Calculations with r2SCAN in VASP 6.6.1 are carried out at several values of the pressure until the volume per atom of HfNb2N3 (P4/mmm) lies within 0.010 Å³ of 10.894 Å³. Runs can be performed only at 0, 1.5, 3, 4.5 and 6 GPa.

The initial run is made at 0 GPa and gives 11.003 Å³. Given that pressure lowers the volume per atom, a value that is too high points towards 1.5 GPa. The run at that setting gives 10.950 Å³. From the last two runs, a linear estimate puts the target at about 3.1 GPa. At 3 GPa, the nearest setting to this, the result is 10.898 Å³. This falls within the tolerance of the target, so the search ends.